Here the question is which of 12 tellurium-doped crystals reaches a substitution energy of 0.70 eV, within 0.10 eV. We answer it by calculating one candidate after another with PET-OMAD-S in UPET 0.3.1.

Previous calculations fix the distance to the site's neighbours of every candidate. The table below gathers these results.

\begin{tabular}{lrrr}
\hline
candidate & crystal structure & defect & mean distance to neighbours (Å) \\
\hline
Al4SbAs2P & P-42m & Te-doped, cell of 32 atoms & 2.7259 \\
CdZnS2 & P3m1 & Te-doped, cell of 36 atoms & 2.6426 \\
In4As3P & Pmm2 & Te-doped, cell of 32 atoms & 2.8651 \\
Al5Sb2As3 & C2 & Te-doped, cell of 30 atoms & 2.7207 \\
InSb & wurtzite & Te-doped, cell of 36 atoms & 2.9287 \\
TiSe & NiAs type & Te-doped, cell of 36 atoms & 2.7105 \\
In3SbAs2 & Pm & Te-doped, cell of 24 atoms & 2.8938 \\
B4PN3 & Pmm2 & Te-doped, cell of 32 atoms & 2.0776 \\
AlInAsP & Pmm2 & Te-doped, cell of 32 atoms & 2.7775 \\
Al4PN3 & P3m1 & Te-doped, cell of 32 atoms & 2.6138 \\
AlInSbP & R3m & Te-doped, cell of 28 atoms & 2.7786 \\
MoP & WC type & Te-doped, cell of 36 atoms & 2.5887 \\
\hline
\end{tabular}

Earlier results for tellurium-doped crystals show that those with a larger distance to the site's neighbours mostly have a lower substitution energy, and this guides the choice of the next candidate.

First in line is Te-doped AlInAsP, with a calculated substitution energy of 0.18 eV.

The value lies below the target, and Te-doped Al5Sb2As3, with a smaller distance to the site's neighbours of 2.7207 Å, comes next. The calculation yields −0.41 eV.

The calculation for Te-doped Al5Sb2As3 departs from the target instead of approaching it. Other factors besides the distance to the site's neighbours clearly play a part, and the search proceeds. Since the value is too low, the search moves to Te-doped Al4PN3, whose distance to the site's neighbours is smaller at 2.6138 Å. Its result is 2.26 eV.

The linear estimate from the two latest results points to a distance to the site's neighbours near 2.6763 Å. The closest remaining candidate is Te-doped CdZnS2, at 2.6426 Å, which yields 0.75 eV.

This crystal fits the target of 0.70 eV, and the search concludes after four runs in total.